Looking among 8 crystals that contain tellurium for a maximum atomic spin moment of 3.01 μB within 0.05 μB. Maximum atomic spin moment is calculated for one candidate at a time, with r2SCAN in GPAW 26.7.0. Density of states near the Fermi level for each candidate, from earlier calculations:

```
candidate,DOS within 0.2 eV of the Fermi level (states/eV per atom)
CoCu2GeTe4 (I-42m),0.195
CrTe (NiAs type),0.382
Cr2SbTe (P-6m2),0.285
FePdTe2 (P-3m1),0.615
FeTe (rock salt),2.254
MnCu2SnTe4 (I-42m),0.091
MnCdTe2 (P-3m1),0.075
Mn2Cd2Te3Se (P3m1),0.056
```

Among crystals that contain tellurium, a higher density of states near the Fermi level has mostly gone with a smaller maximum atomic spin moment in earlier results. The choice follows this.

MnCdTe2 first: 4.31 μB. The result is too high, so FePdTe2 follows, its density of states near the Fermi level higher at 0.615 states/eV per atom. Result 3.00 μB. This crystal lies within tolerance of the target, and the search is complete.